The question here is which of 10 crystals of three elements has an effective hole mass of 0.7 mₑ, to within 0.1 mₑ. I calculated the effective hole mass of the candidates one after another with r2SCAN+D3(BJ)-ATM, using the unnamed plane-wave code.

Earlier calculations provide the minimum direct gap for each of the candidates. These values are collected in the table below.

| candidate | minimum direct gap (eV) |
|---|---|
| AlIn5N6 (P31m) | 0.6 |
| In4As3P (Cmm2) | 0.4 |
| GaInTe2 (P6_3mc) | 0.7 |
| Bi4S3O3 (C2) | 1.7 |
| H16C11S2 (P-1) | 2.0 |
| AgSbS (Pnma) | 0.3 |
| CuInS2 (P-4m2) | 0.4 |
| TiSiO4 (P-42_1m) | 2.0 |
| GeBiTe3 (P-31m) | 0.6 |
| In7AsP6 (Cm) | 0.9 |

For crystals of three elements, previous results indicate that the effective hole mass is mostly larger when the minimum direct gap is larger. This guided my selection.

1. I started the search with AlIn5N6, whose effective hole mass came out as 0.2 mₑ.
2. Since the result is below the target, the next candidate was In7AsP6, with a larger minimum direct gap of 0.9 eV. This gave 0.2 mₑ.
3. This is too low, so I turned to a crystal with a larger minimum direct gap: Bi4S3O3, whose minimum direct gap is 1.7 eV. It gave 0.7 mₑ.

This matches the target of 0.7 mₑ within the tolerance, so the search ended here after three runs.